This search looks for the biaxial strain in the (100) plane that gives AlGaIn2As4 (Pm) a mean nearest-neighbour distance of 2.539 Å, allowing 0.003 Å. All runs are done in GPAW 26.7.0 with PBE. Runs are possible only at the following settings: -3, -1.5, 0, +1.5 and +3 %.

Starting point: +3 %, with a result of 2.565 Å.

With the result too high, the search turns to the side indicated by physics: stretching a crystal usually moves its atoms apart. Accordingly, 0 % is run next and returns 2.537 Å.

This meets the target of 2.539 Å within the tolerance, and the search is complete after two runs.